Finding a crystal with a given density among crystals that contain phosphorus

Which of 12 crystals that contain phosphorus has a density of 3.352 g/cm³, within 0.100 g/cm³? I calculate the density with PBE in VASP, one candidate at a time.

For every candidate, the mean atomic mass is known in advance and given below.

| candidate | mean atomic mass (u) |
|---|---|
| Li3NbP2 (P6/mmm) | 29.3 |
| InP (I4/mmm) | 72.9 |
| Mg3Ga2GeSn2P8 (P1) | 48.1 |
| BPO4 (I-4) | 17.6 |
| GaSb5P (P4/mmm) | 101.4 |
| BP2 (P4_222) | 24.3 |
| As3P2 (R-3c) | 57.3 |
| Ca4PO (Fd-3m) | 34.5 |
| ScBSbP3 (Cmmm) | 45.1 |
| SbP3 (P-6m2) | 53.7 |
| Hg2P (antifluorite) | 144.1 |
| P4C (P1) | 27.2 |

In earlier results for crystals that contain phosphorus, the density was mostly higher when the mean atomic mass was higher. This guides the search.

1. My first run is for Ca4PO, and the result is 1.728 g/cm³.
2. The result is below the target. Next is SbP3, with a higher mean atomic mass of 53.7 u, which gives 3.254 g/cm³.

That matches the target of 3.352 g/cm³ within the tolerance, and I stop after two runs.